Among crystals of three elements, a crystal with the wanted minimum direct gap

This search covers 15 crystals of three elements and looks for a minimum direct gap of 1.1 eV within 0.2 eV, using HSE06@PBE as implemented in GPAW for one candidate after another. Keep in mind that the geometries were taken from an r2SCAN relaxation done beforehand.

Each candidate's mean atomic mass is known in advance and given below.

| candidate | structure | mean atomic mass (u) |
|---|---|---|
| Mg2SiO4 | Pbam | 20 |
| LiAlTe2 | I-42d | 72 |
| Ge3N2O3 | Cmc2_1 | 37 |
| CsSnF3 | R3c | 62 |
| YSbO4 | I4_1/amd | 46 |
| Ca2ZnN2 | I4/mmm | 35 |
| Sr2I2O | Cmmm | 89 |
| InAlSb2 | P3m1 | 96 |
| NaCdCl3 | cubic perovskite | 48 |
| NaMgF3 | Cmcm | 21 |
| GaHO2 | Pmn2_1 | 26 |
| Zr3HfO8 | C2/m | 48 |
| AgHF2 | R-3m | 37 |
| Tl3AsSe3 | R3m | 132 |
| Si3Ge3N8 | C2 | 30 |

Earlier results tell us that for crystals of three elements, the minimum direct gap is mostly smaller when the mean atomic mass is higher. That guides the choice here.

First up is Mg2SiO4, with a result of 6.6 eV. The result is above the target. We move to a higher mean atomic mass and pick Sr2I2O (89 u), which gives 3.6 eV. That is too high, so next we take a crystal with a higher mean atomic mass: Tl3AsSe3, whose mean atomic mass is 132 u. It gives 1.2 eV. This is within the tolerance, so the search ends with this crystal after three runs.